This section shows how the shear strain between [100] and [001] needed for a mean nearest-neighbour distance of 2.1437 Å in KSnO3 (P4mm) can be found by calculation. We accept a deviation of 0.0007 Å and use PBEsol in GPAW. It should be kept in mind that runs are possible at 0, +1.8, +3.6 and +5.4 % and at no other settings.

To begin with, we try +5.4 %, and the result is 2.1349 Å.

With the first run at an end of the range and its result too low, the remaining candidates lie on one side. +1.8 % is run next and gives 2.1439 Å. The value agrees with the target of 2.1437 Å within the tolerance, which concludes the search after two runs.